**The pressure at which Ni3Pt (P2/m) reaches a target mean nearest-neighbour distance**

Using PBE in VASP 6.6.1, we determine the pressure at which Ni3Pt (P2/m) attains a mean nearest-neighbour distance of 2.484 Å, to within 0.002 Å. We compute this quantity only at 0, 4, 8 and 12 GPa.

At 0 GPa, the calculation yields 2.501 Å. With the current value too high, we turn to 4 GPa, because pressure usually brings the atoms closer together. This run yields 2.484 Å. This run satisfies the tolerance and completes the search.